So here's the problem: for BaSrTi2O6 (Cm), what strain along [100] under uniaxial stress gives a volume per atom of 12.289 Å³, to within 0.005 Å³? We'll work it out with PBEsol calculations in VASP. Runs exist for -1, -0.5, 0, +0.5 and +1 %. Those are the only settings we can pick from.

At 0 %, the first calculation comes out at 12.323 Å³.

The value so far is too high. We know that stretching a crystal usually gives it more volume, so the next setting should lie on the side that corrects this. That points to -1 %, which gives 12.289 Å³. Since this is within the tolerance of the target value, there is no need for another run.